Target volume per atom of KTaO3 (cubic perovskite): scan over biaxial strain in the (111) plane

The task was to find the biaxial strain in the (111) plane at which the volume per atom of KTaO3 (cubic perovskite) reached 13.35 Å³, within 0.02 Å³. This was answered with calculations using MACE-MPA-0 in MACE. Calculations were possible only at 0, +0.8, +1.6 and +2.4 %, so the search was restricted to these settings.

The first run, at 0 %, gave 13.09 Å³. So far the value had been too low. It is established that stretching a crystal usually gives it more volume, so +0.8 % was chosen for the next run, and it gave 13.23 Å³. A straight line through the last two runs reached the target at about +1.49 %. The nearest available setting was +1.6 %, which gave 13.36 Å³. This was close enough to the target, and we stopped the search at that point.